We seek the biaxial strain in the (0001) plane at which AlGa5N6 (P3m1) has a density of 5.56 g/cm³, to within 0.01 g/cm³. The density is calculated with PBEsol using VASP. Consider only 0, +0.8, +1.6 and +2.4 %, since runs at any other setting are not possible here.

Start with 0 %. The result is 5.67 g/cm³. The current result is too high. It is known that stretching a crystal usually lowers its density. The search therefore moves to +0.8 %, which gives 5.60 g/cm³. The line through the two most recent results meets the target at roughly +1.26 %. Rounded to an available setting, this is +1.6 %, giving 5.54 g/cm³. The settings +0.8 % and +1.6 % are neighbours, and the target 5.56 g/cm³ lies between their results, but neither result is within the tolerance. The closer of the two is +1.6 %, with 5.54 g/cm³. Linear interpolation between the two results reaches the target at about +1.33 %.